Using PBEsol in Quantum ESPRESSO, I look for the pressure at which the lattice parameter b of Ti3Cu5IrW (Amm2) equals 4.3110 Å, within 0.0030 Å. For this exercise, runs are possible at 0, 2, 4, 6 and 8 GPa only.

At 2 GPa, the first result is 4.3446 Å.
The current result is too high. I use the fact that pressure usually shortens the lattice parameters to choose the side, and run 6 GPa. The result is 4.3119 Å.
The target is met at 6 GPa with 4.3119 Å, and I stop after two runs.